**Finding the pressure that gives BN (wurtzite) a wanted lattice parameter a**

For BN (wurtzite), we look for the pressure that brings the lattice parameter a to 2.5418 Å, within 0.0010 Å. Each setting is calculated with PET-MAD-S 1.6, using UPET 0.3.1. Possible runs are restricted to the settings 0, 3, 6 and 9 GPa.

Run 1 is at 3 GPa. It gives 2.5351 Å. Current value: too low. Because pressure usually shortens the lattice parameters, the search moves toward 0 GPa. Result: 2.5420 Å. Since this lies within the tolerance, the setting is accepted and the search ends. Between the runs, an interpolation puts the exact value of 2.5418 Å at about 0.09 GPa.